For Na2S (antifluorite), we look for the volume per atom at which the pressure comes to -1.2 GPa within 0.2 GPa. All runs use PBEsol+D3(BJ) and are done in the unnamed code. Runs can be done at 20.778, 21.643, 22.076, 22.509 and 23 Å³, but not at any setting in between or beyond.

The search begins at 22.076 Å³, with a result of -0.6 GPa. So far the value is too high. Since a smaller volume means a higher pressure, the next setting to try is 23 Å³, which gives -1.8 GPa. A straight line through the last two runs reaches the target at about 22.54 Å³. The nearest available setting is 22.509 Å³, which gives -1.2 GPa. This result is close enough, so no further runs are needed.

The table below lists every run described above, in the order in which they were made.

| volume per atom (Å³) | pressure (GPa) |
|---|---|
| 22.076 | -0.6 |
| 23 | -1.8 |
| 22.509 | -1.2 |